## Target pressure of Ta (diamond) and the corresponding volume per atom

The question is at which volume per atom the pressure of Ta (diamond) comes to 1.6 GPa, within 0.6 GPa. It was answered by calculations with revPBE using VASP 6.6.1. Results can be obtained at 27.845, 29.006, 30.166, 31.326 and 32.486 Å³, and at no other settings.

The first run, at 29.006 Å³, gave 0.1 GPa.
The result up to this point was too low. This, together with the fact that a smaller volume means a higher pressure, led to 27.845 Å³ being calculated next, and 3.0 GPa was obtained.
Between 27.845 Å³ and 29.006 Å³, two neighbouring settings, the target of 1.6 GPa is passed, but neither result lies within the tolerance. The nearer one belongs to 27.845 Å³ and amounts to 3.0 GPa. On a straight line between the two, the target would be reached at about 28.4 Å³.